**Worked exercise: finding the strain along [110] under uniaxial stress that gives CoSi2 (fluorite) a chosen volume per atom**

We want the strain along [110] under uniaxial stress at which CoSi2 (fluorite) has a volume per atom of 12.466 Å³. A deviation of up to 0.008 Å³ is acceptable. The calculations use r2SCAN in the unnamed code. Only the settings -1, 0, +1 and +2 % are available for the calculations.

Start with a run at 0 %. This gives 12.511 Å³. The value so far is too high. We know that stretching a crystal usually gives it more volume. This tells us which side to search. The next setting is -1 %, and it gives 12.467 Å³. That is close enough to 12.466 Å³. No further run is needed.